# Searching crystals of space group I4/mmm for a given density

Here the goal is a density of 10.64 g/cm³, to within 0.40 g/cm³, among 14 crystals of space group I4/mmm. I did the calculations one by one with optB88-vdW in CP2K.

I started from the mean atomic mass, which is known for all candidates:

| candidate | mean atomic mass (u) |
|---|---|
| TaGa3 | 97.53 |
| HfH2 | 60.17 |
| CaPd2P2 | 62.97 |
| Pd3Sn | 109.49 |
| AuPt2 | 195.71 |
| TaAl3 | 65.47 |
| ZrHf2C3 | 80.71 |
| Cd3Br4F2 | 77.20 |
| Ba3Zr2O7 | 58.87 |
| Ni3Sn | 73.70 |
| CaGe2 | 61.78 |
| Sr2TiO4 | 41.01 |
| Li2CN2 | 10.78 |
| TaPd3 | 125.05 |

In earlier results for crystals of space group I4/mmm, the ones with a higher mean atomic mass mostly had a higher density, which is what I used here.

1. For CaGe2, my first candidate, the density is 4.02 g/cm³.
2. To bring the value up, TaPd3 is chosen for its higher mean atomic mass (125.05 u). Result: 13.37 g/cm³.
3. A linear estimate from the last two results gives a mean atomic mass of roughly 106.58 u, so I went with Pd3Sn (109.49 u), the closest left, and got 10.76 g/cm³.

That matches 10.64 g/cm³, so this is the crystal I was after, found in three runs.